## Screening crystals that contain caesium by mean nearest-neighbour distance

The task is to find, among 17 crystals that contain caesium, the one with a mean nearest-neighbour distance of 1.490 Å within 0.070 Å. Calculations with PBE in SIESTA treat the candidates one by one. Below, the table shows the mean atomic mass of each candidate, available beforehand.

```
candidate                  mean atomic mass (u)
CsBrF (I4/mmm)                             77.3
CsGaSe3 (P2_1/c)                           87.9
Cs2Sr2Br3Cl3 (P-4m2)                       78.7
Cs2YCuBr6 (Fm-3m)                          89.8
CsKINO8 (I-4m2)                            36.7
CsCdF3 (cubic perovskite)                  60.5
CsInI2 (P-3m1)                            125.4
Cs3RbCl4 (Cmmm)                            78.2
CsPb2Cl5 (I4/mcm)                          90.6
Cs4GaB3Se12 (P1)                           79.1
Cs2AgSbI6 (Fm-3m)                         125.7
Cs2AlInCl6 (Fm-3m)                         62.0
Cs2WCl6 (Fm-3m)                            73.6
Cs4PbBr6 (R-3c)                           110.8
Cs2AgSbCl6 (Fm-3m)                         70.8
CsLaMoO5 (P4/nmm)                          56.0
CsNaH2O2 (Pm)                              31.7
```

Among crystals that contain caesium, a higher mean atomic mass mostly goes with a larger mean nearest-neighbour distance, according to earlier results. The search uses this to choose candidates.

Cs2AlInCl6 comes first and gives 2.725 Å. Too high. A candidate with a lower mean atomic mass follows, namely CsNaH2O2 at 31.7 u, and yields 1.531 Å. This crystal meets the target of 1.490 Å, so no further candidate follows.